So for Ag3SbS3 (R3c), we're looking for the biaxial strain in the (0001) plane where the minimum direct gap comes out at 1.37 eV, within 0.02 eV. The runs are HSE06@PBE, done in GPAW. Structures first, then these numbers. The structures were relaxed with LDA. The choices are -2.4, -1.2, 0, +1.2 and +2.4 %. Those are the only settings we can run.

At 0 %, the result is 1.56 eV. That's our starting point. That's too high. One run doesn't tell us which way to go. So we try -1.2 % next. It gives 1.47 eV.

The straight line through the last two results reaches the target near -2.5 %. So next is -2.4 %, the closest we have. That gives 1.38 eV. Close enough to 1.37 eV. We can stop.